Screening crystals that contain potassium by elastic constant C33

We calculate the elastic constant C33 of 14 crystals that contain potassium one by one with PBE in VASP until one reaches 55 GPa within 10 GPa.

Earlier calculations provide the formation energy of each candidate, listed below.

```
candidate	formation energy (eV/atom)
K6IBrO2 (P4/mmm)	-1.328
KNa2PS4 (I-42m)	-0.930
KBiS2 (R-3m)	-0.799
K2Ca2SbAs (P4mm)	-0.821
KScPBr (R3m)	-1.291
KLi2PS4 (I-42m)	-0.982
KLaZr2O6 (P4/mmm)	-3.214
RbKH2 (R-3m)	-0.174
KAg2PS4 (I-42m)	-0.485
KMgSb (P4/nmm)	-0.592
KNaTaNbO6 (R3)	-2.600
KNaTa2O6 (P4/mmm)	-2.663
KNbAg2S4 (I-42m)	-0.703
K5Sr2P3 (I4/mmm)	-0.497
```

Earlier results for crystals that contain potassium show that those with a higher formation energy mostly have a lower elastic constant C33, and this guides the choice.

1. The search begins with KNa2PS4. Its elastic constant C33 is 26 GPa.
2. Too low. We therefore turn to KScPBr, whose formation energy is lower at -1.291 eV/atom, and obtain 58 GPa.

With this result the crystal matches 55 GPa, and the search stops after two runs.